Calculations with PBE in the unnamed plane-wave code are used to find the biaxial strain in the (010) plane at which the volume per atom of NiCu2Pt (C2/m) comes to 12.95 Å³, to within 0.04 Å³. Calculations are available only at -1.5, 0, +1.5 and +3 %.

At −1.5 %, the starting point, the calculation gives 12.48 Å³. Stretching a crystal usually gives it more volume, as is known. As the value so far is too low, the search continues with 0 %, which produces 12.69 Å³.

A straight line through the two most recent results suggests the target near +1.9 %. The closest available setting is at +1.5 %, and there the value is 12.93 Å³. With this result inside the tolerance, the search is complete after three runs.

The following table gives all runs in the order in which they were made.

| strain (%) | volume per atom (Å³) |
|---|---|
| −1.5 | 12.48 |
| 0 | 12.69 |
| 1.5 | 12.93 |